The question is which of 12 films with (110) faces has an ionisation energy of 4.623 eV, within 0.090 eV. The ionisation energy is calculated with PW91 in SIESTA, one candidate at a time. The crystal structures were relaxed beforehand with PBE, not with the method used for these values.

For each candidate, the band gap is known from earlier work. The table lists them.

| candidate | crystal structure | film | band gap (eV) |
|---|---|---|---|
| InBi(110) | zinc blende | 9.7 Å | 0.23 |
| AlP(110) | zinc blende | 7.8 Å | 1.45 |
| Ga3SbP2(110) | – | 12 Å, Sb at the surface | 0.30 |
| NbBO4(110) | I4_1/amd | 6.7 Å | 2.59 |
| Rb2KCrF6(110) | Fm-3m | 6.3 Å | 2.28 |
| Ge(110) | Ia-3 | 5.0 Å, H-capped | 1.39 |
| Ga3AsP2(110) | – | 12 Å, As at the surface | 1.12 |
| InAs(110) | zinc blende | 15.3 Å | 0.46 |
| GaSb(110) | zinc blende | 4.4 Å | 1.02 |
| GaP(110) | – | 12 Å, P at the surface | 1.20 |
| CsKTe3(110) | Cmc2_1 | 13.9 Å | 0.65 |
| Lu2Si2O7(110) | C2/m | 5.3 Å | 3.60 |

What helps in picking candidates is that, for films with (110) faces, earlier results mostly pair a larger band gap with a higher ionisation energy.

For Ga3SbP2(110), the first one tried, the ionisation energy is 3.998 eV. To bring the value up, the next candidate needs a larger band gap. That is GaSb(110), with 1.02 eV, which gives 4.736 eV. That is too high, so the next candidate should have a smaller band gap: CsKTe3(110), with 0.65 eV. It gives 4.189 eV. The search stops here with nothing found. Based on the runs so far and the rule used to pick candidates, the band gap of the crystal we are looking for has to be between 0.65 eV and 1.02 eV. Of the candidates not yet tried, none lands inside that window. For reference, the best we saw was 4.736 eV for GaSb(110).